The question is this. At which biaxial strain in its plane does the electron affinity of BN (single layer) reach 1.66 eV, within 0.02 eV? We answer it with calculations using LDA in CP2K. The choice is restricted. Runs are possible at 0, +1, +2 and +3 %, and not at values in between.

We start at 0 %. The result is 1.53 eV.

The opening run, at one extreme of the settings, fell short of the target. Because of this, only settings on one side are left. We try +2 % next and obtain 1.77 eV.

Following the straight line through the last two runs leads to about +1.1 %. So the next run is at +1 %, which yields 1.65 eV.

We are now within the tolerance, and the search is complete.

The following table sums up the runs. They are listed in the same order as they were performed.

```
strain (%)  electron affinity (eV)
0                             1.53
2                             1.77
1                             1.65
```